**Search among crystals of space group I-42m for a target electronic permittivity**

Among 11 crystals of space group I-42m, I searched for one whose electronic permittivity equals 4.64 to within 0.08, using PBEsol calculations in VASP, one candidate at a time. The table below gives the band gap of every candidate, taken from earlier calculations.

| candidate | band gap (eV) |
|---|---|
| Mg2AlAgTe4 | 1.7 |
| Li3NbO4 | 5.3 |
| Mg2AlAgSe4 | 1.7 |
| BeAl2SiN4 | 3.3 |
| NaAg2PS4 | 1.5 |
| ZrHf2TiO8 | 3.3 |
| Rb2AlInSe4 | 2.1 |
| Hf3SnO8 | 3.6 |
| Mg2AlAgS4 | 2.3 |
| LuYAl2O6 | 3.7 |
| Be2AlCuS4 | 2.2 |

I picked the next candidate using a trend seen in earlier results for crystals of space group I-42m, where those with a larger band gap mostly have a lower electronic permittivity.

The electronic permittivity of Rb2AlInSe4, the first candidate, is 5.34. The value is above the target. Moving to a larger band gap, I calculated BeAl2SiN4, whose band gap is 3.3 eV, and found 4.62. With this result, the crystal meets the target value 4.64, and no further candidates were needed.